Target: an elastic constant C44 of 43.13 GPa, within 2.00 GPa. Candidates: 14 crystals of space group P6_3mc. Method: PET-OMAD-S in UPET 0.3.1, one candidate per run.

Each candidate has a mean nearest-neighbour distance from earlier calculations. These are listed below.

| candidate | mean nearest-neighbour distance (Å) |
|---|---|
| Mg2Pt3O8 | 2.001 |
| MgZnSe2 | 2.473 |
| Mg2Pd3O8 | 1.982 |
| SiC | 1.886 |
| NaSnP | 2.713 |
| Li6ZnS4 | 2.356 |
| MgHgPtSi | 2.642 |
| KSnP | 2.810 |
| VSiC2 | 1.903 |
| CdHgS2 | 2.530 |
| HgCdTe2 | 2.816 |
| KSnSb | 3.097 |
| HgS | 2.542 |
| NaSnAs | 2.807 |

Earlier results for crystals of space group P6_3mc show that those with a larger mean nearest-neighbour distance mostly have a lower elastic constant C44. This guides the choice of candidates.

The first candidate is MgHgPtSi. Its elastic constant C44 comes out as 38.48 GPa.

Too low. A crystal with a smaller mean nearest-neighbour distance is chosen, CdHgS2 (2.530 Å), and gives 12.62 GPa.

The result for CdHgS2 runs against the expected trend. The mean nearest-neighbour distance does not fully determine the outcome. Further candidates follow. Since the value is below the target, the search moves to a smaller mean nearest-neighbour distance. Li6ZnS4, at 2.356 Å, yields 14.54 GPa.

The result falls short of the target. Next comes Mg2Pt3O8, whose mean nearest-neighbour distance is smaller at 2.001 Å. Result: 44.50 GPa.

The search ends with this crystal.